**Looking through crystals of three elements for a set value of density**

Which of these 15 crystals of three elements comes to a density of 8.964 g/cm³ within 0.300 g/cm³? Candidates are taken one at a time, with PBE calculations in Quantum ESPRESSO 7.5. For guidance, the known mean atomic mass of each candidate:

```
candidate	mean atomic mass (u)
GaInN2 (R3m)	53
Cd3HgO4 (Pm-3m)	75
Na2SeO (P4/mmm)	35
NiRuSi4 (P4/mmm)	45
CaSbO3 (cubic perovskite)	42
Zr2Hf3N5 (R-3m)	79
ZrNb3N4 (Pm-3m)	53
Al3GaSb4 (P3m1)	80
SnPbO3 (P4mm)	75
In2CO (R-3m)	64
CoRhRu2 (P-6m2)	91
ScAlN2 (Pna2_1)	25
Ni6WMo (P-6m2)	79
ScInN2 (P4/mmm)	47
PdIrSi (P-62m)	109
```

For crystals of three elements, earlier data show a higher density mostly accompanying a higher mean atomic mass. That trend informs which candidate comes next.

The calculation for In2CO, the first candidate, gives 7.669 g/cm³. As the result is below the target, the next candidate should have a higher mean atomic mass. Cd3HgO4, at 75 u, comes out at 8.925 g/cm³. This is the crystal we were looking for, so the search stops here.